The task is to find the isotropic strain that brings the shortest interatomic distance of Au (fcc) to 2.959 Å within 0.006 Å. To this end, calculations were performed with PBEsol in the unnamed code. The runs are restricted to 0, +2.52, +3.72 and +3.89 %, and no other settings are available.

The initial run was made at 0 % and produced 2.887 Å. It is established that stretching the lattice lengthens the bonds. Given that the value so far is too low, the next setting to examine is +2.52 %, and its result is 2.960 Å. The tolerance is met, and the search is accordingly closed. An interpolation between the runs indicates that a value of exactly 2.959 Å corresponds to roughly +2.485 %.